To find which of 12 crystals that contain aluminium reaches an effective hole mass of 1.81 mₑ, to within 0.10 mₑ, the candidates go through r2SCAN calculations in VASP 6.6.1 one at a time.

The following table lists the minimum direct gap of the candidates, known from earlier calculations.

```
candidate	structure	minimum direct gap (eV)
Al3InO6	Pm	2.664
Al3In2B3N8	Pm	2.382
Sc2AlInO6	P-6m2	3.259
Al3GaP4	Amm2	1.919
AlInO3	R3c	3.098
AlCuSeS	P-4	1.937
Ga3AlAs4	P3m1	1.075
AlCuS2	R-3m	2.316
BaTiAl2O6	I-42m	2.063
YSc2Al2N5	C2/m	1.608
LuAl2GaO6	R3	4.846
NbAlSi2O8	I-4m2	3.975
```

Within crystals that contain aluminium, earlier results link a larger minimum direct gap to a larger effective hole mass in most cases. That link steers the choice. For Al3GaP4, the first candidate, the result is 0.32 mₑ. That is too low, so the next candidate should have a larger minimum direct gap: Sc2AlInO6, at 3.259 eV. It gives 1.42 mₑ. A linear estimate from the last two results points to a minimum direct gap near 3.734 eV. The closest remaining candidate is NbAlSi2O8, with 3.975 eV, and its result is 1.84 mₑ. The value lies within the tolerance, which makes this crystal the answer to the search.